The question is which of 13 crystals of space group Cm comes within 0.050 eV of a band gap of 1.348 eV. Calculations with PBE in Quantum ESPRESSO check one candidate at a time.

The table lists the formation energy of every candidate, taken from earlier calculations.

```
candidate     formation energy (eV/atom)
Al2Ga2InAsP4                     -0.4417
Ni2PI                            -0.2016
W2MoSi5Ge                        -0.3064
ZnCdSn2PbSe5                     -0.4474
B8PN7                            -0.8649
Al6AsN5                          -0.9821
MgSiO3                           -2.4708
Zn2Ga2CdGeO8                     -1.4503
In8SbP7                          -0.2034
Ga3InBi2SbP                      -0.0541
Ga3In3As2P4                      -0.2989
Si4Ge2SnC3                        0.2740
HfGeSn2N4                        -0.3142
```

Earlier results for crystals of space group Cm show a trend: as the formation energy grows, the band gap mostly falls. This trend steers the choice of the next candidate. For Si4Ge2SnC3, the first candidate, the calculation gives 0.000 eV. That is too low, so the next candidate has a lower formation energy: Zn2Ga2CdGeO8, at -1.4503 eV/atom. It gives 0.696 eV. Since the value is too low, we choose MgSiO3, whose formation energy is lower at -2.4708 eV/atom. Its result is 1.366 eV. The value falls within the tolerance, which makes this the crystal the search looks for.